For Si11Ge (Cm), the biaxial strain in the (001) plane is varied until the density comes within 0.004 g/cm³ of 2.655 g/cm³, with each setting calculated in GPAW 26.7.0 at the PBEsol level. Calculations can be performed only at -2.4, -1.6, -0.8 and 0 %.

The first run is made at 0 % and gives 2.599 g/cm³. The value obtained so far is too low. Since stretching a crystal usually lowers its density, the next run is made with -0.8 %, which gives 2.626 g/cm³. The last two runs are joined by a straight line, which meets the target at roughly -1.66 %. A run at -1.6 %, the nearest available setting, yields 2.655 g/cm³. This is within the tolerance around the target of 2.655 g/cm³, and the search is ended after three runs.

The table below lists each run described above, in the order of execution.

| strain (%) | density (g/cm³) |
|---|---|
| 0 | 2.599 |
| -0.8 | 2.626 |
| -1.6 | 2.655 |